### Screening crystals of space group C2/m by volume per atom

We search 11 crystals of space group C2/m for one with a volume per atom of 24.10 Å³, within 0.80 Å³. One candidate at a time is calculated with PBE in VASP. The following table shows each candidate with its known mean atomic mass.

\begin{tabular}{lr}
\hline
candidate & mean atomic mass (u) \\
\hline
MgCd5Te6 & 112.66 \\
Al4Co2NiCuRu4 & 62.69 \\
HfNbO4 & 55.90 \\
BaTi2O5 & 39.13 \\
Cs2LaLuS4 & 88.49 \\
Mg5Zn2O7 & 26.02 \\
Li2O3 & 12.38 \\
Ga2In3Te3Se2 & 102.46 \\
Bi4PIO4 & 105.78 \\
Zr2V2WMo & 94.02 \\
HfTiSn2S8 & 60.02 \\
\hline
\end{tabular}

For crystals of space group C2/m, earlier results give a useful rule: when the mean atomic mass is higher, the volume per atom is mostly larger too. The choice below follows this rule.

1. First, Li2O3 is calculated. The result is a volume per atom of 9.60 Å³.
2. Too low. Following the rule of thumb, we pick Cs2LaLuS4, with a higher mean atomic mass of 88.49 u. The result is 30.57 Å³.
3. Linear estimate from the last two results: mean atomic mass about 65.01 u. The nearest remaining candidate, Al4Co2NiCuRu4 at 62.69 u, gives 12.77 Å³.

The search ends here without a match. From the results so far and the rule that guided the search, the wanted crystal should have a mean atomic mass between 62.69 u and 88.49 u. None of the untried candidates falls in that range. The closest result was that of Cs2LaLuS4, at 30.57 Å³.